Search over pressure for a target change in volume per atom of BaAl2SnO6 (P4/mmm)

We search for the pressure that brings the change in volume per atom of BaAl2SnO6 (P4/mmm) to −6.41 % ± 0.30 %, using PBEsol in VASP. Runs are restricted to 4, 8, 12 and 16 GPa, with no intermediate settings possible.

At 8 GPa, the first calculation yields −4.09 %.

The value is above the target. To see the direction of change, the next run is at 12 GPa, which gives −5.83 %.

The last step did not go far enough. Continuing in the same direction to 16 GPa yields −7.41 %.

No available setting reaches the target of −6.41 % within the tolerance. The target lies between the results at the neighbouring settings 12 GPa and 16 GPa, but neither is close enough. The closest is 12 GPa, with −5.83 %. A straight line between the two results reaches −6.41 % at about 13.5 GPa.